This part of the work searches over pressure for H4CSN2 (Pnma) until its lattice parameter b matches 7.914 Å to within 0.030 Å, using r2SCAN+D3(BJ) calculations in the unnamed code. The available settings are 0, 1.5, 3 and 4.5 GPa, and nothing in between can be run.

Starting from 0 GPa, we get 8.436 Å. So far the result is too high. Since pressure usually shortens the lattice parameters, we moved to 1.5 GPa next, and that gave 8.194 Å.

A linear estimate from the last two runs points to about 3.2 GPa. The nearest available setting is 3 GPa, and it gives 8.034 Å. Following a straight line through the last two runs, the target should be near 4.1 GPa. At 4.5 GPa, the nearest setting available, we get 7.916 Å. With that inside the tolerance, we can stop. The search used four runs altogether.